## Screening crystals of space group P4/mmm that contain bromine for a specified volume per atom

The aim here is to identify, among 10 crystals of space group P4/mmm that contain bromine, a crystal whose volume per atom equals 25.07 Å³ within 0.80 Å³. Candidates are calculated one after another with r2SCAN in VASP. Known values of the mean atomic mass for all candidates are collected in the table below.

```
candidate   mean atomic mass (u)
MgCuPBr                       50
CsSnIBrCl                     99
Cs2MgPbBr6                    98
CsPbI2Br                     135
Cs2CdPbBr6                   106
Cs2BrCl                       95
ZnCd2Br4F2                    72
CsCaIBr2                      92
Rb2IBr                        94
CsRbPb2Br6                   111
```

For crystals of space group P4/mmm that contain bromine, earlier results suggest that a higher mean atomic mass usually accompanies a larger volume per atom, and the candidates are chosen with this in mind.

CsRbPb2Br6 is calculated first and gives 41.66 Å³.

Since the value exceeds the target, the next candidate should have a lower mean atomic mass. The choice falls on ZnCd2Br4F2 (72 u), which gives 27.62 Å³.

This result is too high, so a crystal with a lower mean atomic mass is taken next: MgCuPBr, with a mean atomic mass of 50 u. It gives 18.44 Å³.

On the basis of the results obtained so far and the criterion that guided the search, the desired crystal would be expected to have a mean atomic mass between 50 u and 72 u. None of the remaining candidates falls within this interval, and the search therefore ends without a match. The closest result was that of ZnCd2Br4F2, at 27.62 Å³.